Target minimum direct gap within a set of crystals of space group P3m1

Using r2SCAN+rVV10 in VASP, we calculate the minimum direct gap of 11 crystals of space group P3m1 one by one until one reaches 1.9 eV within 0.1 eV. For each candidate, the formation energy from earlier calculations is listed below.

```
candidate   formation energy (eV/atom)
YAl4GaN6                       -1.4395
Ga2InBN4                       -0.1776
LaAlO3                         -3.0843
ZrHfS4                         -1.8699
Al2SbAs                        -0.3634
ScGe2SbTe5                     -0.4368
Hf3SeS5                        -1.8296
LiInTe2                        -0.6476
Ag2PbSbI                       -0.1598
Al4GaInN6                      -1.2412
MgGe2SnO5                      -1.5167
```

Earlier results show that for crystals of space group P3m1 the formation energy and the minimum direct gap mostly move in opposite directions: a higher formation energy, a smaller minimum direct gap. The choice follows this rule.

Starting with MgGe2SnO5, we obtain a minimum direct gap of 0.6 eV. The value falls short, so we choose a lower formation energy. LaAlO3, with -3.0843 eV/atom, gives 3.3 eV. Above target. The next candidate, Hf3SeS5, has a higher formation energy of -1.8296 eV/atom and gives 1.7 eV. A straight line through the last two results puts the target at a formation energy of about -1.9864 eV/atom. Of the remaining candidates, ZrHfS4 comes nearest (-1.8699 eV/atom) and gives 1.9 eV. The target of 1.9 eV is met, and the search ends with this crystal.